This entry follows a search through 12 point defects in crystals that contain arsenic for a change in volume per atom of 1.7 %, within 0.2 %. Each candidate is calculated in turn with PBE, using GPAW.

Earlier calculations have already provided the distance to the site's neighbours for all candidates. They are:

```
candidate,crystal structure,defect,mean distance to neighbours (Å)
Ti2GaAs3,P-6m2,"Be-doped, cell of 24 atoms",2.5666
Al2InAs3,P3m1,"Pb-doped, −1% biaxial strain in the (0001) plane, cell of 24 atoms",2.7570
Al3Ga3SbAs5,P3m1,16.7% Si,2.4514
MgCuAs,P4/nmm,"Pt-doped, cell of 24 atoms",2.7762
GaBAs2,R3m,"Al-doped, cell of 28 atoms",2.3969
Al3As2P,Imm2,"Cd-doped, cell of 30 atoms",2.5960
AlGaInAs3,P3m1,"Sn-doped, cell of 24 atoms",2.6977
Al5GaAs6,P3m1,"In-doped, cell of 36 atoms",2.6335
K2AgAs,Cmcm,25% Sn,2.7188
Ga5InAs6,Cm,20% Fe,2.4034
Al2Ga3In3As8,P3m1,"Pb-doped, cell of 48 atoms",2.7902
Al2GaSb2As,P3m1,"Te-doped, cell of 24 atoms",2.7626
```

For point defects in crystals that contain arsenic, earlier results point to a rule: a larger distance to the site's neighbours usually means a larger change in volume per atom. That guides the choice of candidates.

1. We start with Te-doped Al2GaSb2As, which gives 1.3 %.
2. That is too low, so next comes a crystal with a larger distance to the site's neighbours: Pt-doped MgCuAs, at 2.7762 Å. It gives 0.9 %.
3. Pt-doped MgCuAs didn't behave as the rule of thumb suggests, and the result drifted from the target. Other factors besides the distance to the site's neighbours matter here, and we keep going. Since that is too low, we pick Pb-doped Al2Ga3In3As8, whose distance to the site's neighbours is larger at 2.7902 Å. Its result is 1.6 %.

That matches the target of 1.7 %, so the search ends here.